## Search among crystals of space group P2_1/c that contain nitrogen for a set volume per atom

The aim is to find which of 10 crystals of space group P2_1/c that contain nitrogen has a volume per atom of 12.808 Å³, to within 0.200 Å³. The volume per atom is calculated for one candidate at a time with HSE06+D3 in VASP. The candidates are listed below with their mean atomic mass, which is already known.

```
candidate,mean atomic mass (u)
H7C11N,8.1
H4CN2O,7.5
TeH4CN2,21.5
H3C4S3N,14.7
H4CSN2,9.5
H2C4SN,12.0
H4SeCN2,15.4
H2C5S2N2,14.0
SN,23.0
H2C4NO,10.0
```

The choice is guided by earlier results for crystals of space group P2_1/c that contain nitrogen: in these, the volume per atom is mostly larger where the mean atomic mass is higher. The first calculation, for H7C11N, gives a volume per atom of 9.288 Å³. This is too low, so a crystal with a higher mean atomic mass is tried next: H3C4S3N, whose mean atomic mass is 14.7 u. It gives 14.190 Å³. The last two results, joined by a straight line, reach the target at a mean atomic mass of approximately 12.8 u. The next candidate is therefore H2C4SN (12.0 u), giving 12.104 Å³. A straight line through the last two results puts the target at a mean atomic mass of about 12.9 u. Of the candidates left, H2C5S2N2 comes nearest (14.0 u), and it gives 13.454 Å³. The search ended without a match. Going by the results so far and the rule that guided the search, the wanted crystal should have a mean atomic mass between 12.0 u and 14.0 u, but none of the untried candidates falls within that range. The closest result was that of H2C5S2N2, at 13.454 Å³.